To find a crystal with an elastic constant C11 of 95 GPa, within 10 GPa, among 15 crystals of two elements, we calculate the elastic constant C11 of the candidates one by one, with GFN1-xTB in tblite. Before choosing, we list the volume per atom of each candidate, which earlier calculations have already provided.

| candidate | volume per atom (Å³) |
|---|---|
| BeSe (zinc blende) | 17.012 |
| CuI2 (P4/mmm) | 37.207 |
| Pt7Sn (Fm-3m) | 16.642 |
| V2C (Fd-3m) | 10.889 |
| Nb5S4 (I4/m) | 17.457 |
| SiSn7 (P-43m) | 32.481 |
| Nb7V (I4/mmm) | 17.655 |
| BeSe (wurtzite) | 17.039 |
| SiC3 (P-4m2) | 8.207 |
| BP (R-3m) | 12.106 |
| GeC (zinc blende) | 12.419 |
| TaRu11 (R32) | 14.054 |
| Si3Sn13 (P3m1) | 31.777 |
| TaNb6 (I4/mmm) | 18.745 |
| SiSn4 (R-3m) | 31.409 |

We are guided by earlier results for crystals of two elements, in which those with a larger volume per atom mostly show a lower elastic constant C11. For TaNb6, the first candidate, the elastic constant C11 is 157 GPa. The result exceeds the target. Next comes Si3Sn13, with a larger volume per atom of 31.777 Å³, and it gives 87 GPa. This is the crystal we were looking for, and the search ends here.